For TiSi3O8 (P2/m), the biaxial strain in the (001) plane is sought at which the mean nearest-neighbour distance equals 1.8125 Å within a tolerance of 0.0006 Å. The calculations use SevenNet-0 in SevenNet. At settings other than 0, +0.5, +1 and +1.5 %, no runs could be done.

The search begins at +1.5 %, where the result is 1.8165 Å. The current result is too high, and stretching a crystal usually moves its atoms apart. This fixes the side on which the next setting is chosen. At +0.5 % the calculation gives 1.8080 Å. A linear estimate from the last two results places the target near +1.03 %. The run is made at +1 %, the closest available setting, and yields 1.8122 Å. This result is close enough to the target of 1.8125 Å, so the search stops here, after three runs in total.